Which of 10 crystals that contain boron has a band gap of 1.34 eV within 0.05 eV is determined by r2SCAN calculations in GPAW, one candidate at a time.

Each candidate's mean atomic mass is already available, as listed below.

| candidate | mean atomic mass (u) |
|---|---|
| NaBC (P6_3/mmc) | 15.3 |
| Ru7B3 (P6_3mc) | 74.0 |
| ReB (Cmcm) | 98.5 |
| InBP2 (R3m) | 46.9 |
| AlB5O (C2/m) | 13.9 |
| YGa3B4O12 (R32) | 26.7 |
| In2BBi2P (I-4m2) | 114.9 |
| AlBPN (R3m) | 20.7 |
| RuB2 (Pmmn) | 40.9 |
| Al3B3Sb2PN3 (P31m) | 35.8 |

Earlier results for crystals that contain boron show that those with a higher mean atomic mass mostly have a smaller band gap, which guides the choice.

The first candidate is RuB2, with a band gap of 0.00 eV. To raise the result, NaBC is chosen for its lower mean atomic mass of 15.3 u. It gives 1.37 eV. With the target of 1.34 eV met within tolerance, this crystal ends the search. In total, two runs were made.